For Nb (Fd-3m), we look for the share of Nb replaced by Ta that brings the density to 13.6 g/cm³, allowing a deviation of 0.5 g/cm³, and we do so by running optB88-vdW calculations in CP2K 2026.2. In answering this, we are restricted to the settings at which a run can be made, namely 0, 16.7, 50, 83.3 and 100 %.

We begin at 50 %, where the calculation yields 12.1 g/cm³. This is too low, and a single run does not tell us which way to move, so we make a second run at 16.7 %. It gives 9.4 g/cm³. If we draw a straight line through the last two results, it meets the target at roughly 68 %. We therefore run at 83.3 %, the closest setting available, and obtain 14.7 g/cm³. The neighbouring settings 50 % and 83.3 % give results on either side of the target of 13.6 g/cm³, yet neither falls within the tolerance. The closer of the two is 83.3 %, with 14.7 g/cm³, and a straight line between the two results would reach the target at about 69 %.